Screening crystals of three elements for a chosen elastic constant C44

Aim: find which of 12 crystals of three elements reaches an elastic constant C44 of 52.8 GPa, give or take 5.0 GPa. Method PBE, program GPAW, one crystal at a time.

The volume per atom of every candidate is known from earlier calculations. I list them here.

| candidate | structure | volume per atom (Å³) |
|---|---|---|
| ZrTiN2 | P4/mmm | 10.97 |
| Li3GaIn | R3m | 17.32 |
| TiWC | P3m1 | 12.63 |
| Rb2SeBr6 | Fm-3m | 35.52 |
| InBAs2 | P-4m2 | 20.78 |
| Ta3NbC4 | P4/mmm | 11.22 |
| Sc3PbC | Pm-3m | 18.92 |
| NiPdBi2 | P-3m1 | 21.51 |
| Sc3SnC | Pm-3m | 18.56 |
| RbHgBr3 | cubic perovskite | 36.06 |
| CsRbAu2 | Heusler | 39.67 |
| LiInS2 | I-42d | 23.37 |

In earlier results for crystals of three elements, volumes per atom and elastic constants C44 mostly move in opposite directions, a larger volume per atom with a lower elastic constant C44. That guides which candidate I try. The first crystal I calculate is Ta3NbC4, with an elastic constant C44 of 184.5 GPa. Above target, so I go to Rb2SeBr6, with a larger volume per atom of 35.52 Å³, and get 6.0 GPa. The result is too low. Next is LiInS2, with a volume per atom of 23.37 Å³, which is smaller. It gives 25.6 GPa. Too low. I switch to a smaller volume per atom, choosing Sc3PbC at 18.92 Å³: 72.6 GPa. A straight line through the last two results puts the target at a volume per atom of about 20.79 Å³. Of the candidates left, InBAs2 is nearest (20.78 Å³), and it gives 52.1 GPa. It matches 52.8 GPa within the tolerance, so this is the crystal I wanted.